My goal was to find, among 8 films that contain phosphorus, one whose electron affinity comes to 3.5 eV within 0.1 eV. I ran PBE+D3(BJ) calculations in GPAW for one candidate at a time. I should mention that the geometries were relaxed beforehand with PBEsol.

For each candidate, the band gap is known from calculations done before:

```
candidate        crystal structure                   film  band gap (eV)
Ga2InAs2P(100)               I-4m2                  8.1 Å          0.929
Ga3SbAsP(11-20)               P3m1                  6.1 Å          0.245
AlGaSbP(11-20)                P3m1                  4.1 Å          1.596
Ga2AsP(010)                     Cm                  5.9 Å          0.954
InBP2(11-20)                   R3m                  3.6 Å          1.204
GaP(110)               zinc blende                  3.9 Å          1.913
Si15P2N18(0001)                  –  7 Å, P at the surface          1.508
AlIn2P3(010)                  Imm2                 18.2 Å          1.281
```

From what we already know about films that contain phosphorus, a smaller electron affinity usually comes with a larger band gap. That guided the next pick.

The first candidate was AlIn2P3(010). Its electron affinity is 3.9 eV.

Too high. Next I took GaP(110), whose band gap is larger (1.913 eV), and got 3.6 eV.

That makes this the crystal I was after, matching 3.5 eV closely enough.